At which biaxial strain in the (001) plane does InCuGeSe4 (I-4) attain a density of 5.376 g/cm³, within 0.009 g/cm³? PBEsol calculations in Quantum ESPRESSO 7.5 address this. The accessible settings are limited to -2, -1, 0, +1 and +2 %.

At 0 %, the initial calculation yields 5.416 g/cm³.

Physical reasoning sets the next step: stretching a crystal usually lowers its density. As the value is too high, the search continues at +1 % and obtains 5.379 g/cm³. Since this matches the target of 5.376 g/cm³ within the tolerance, no further runs are needed.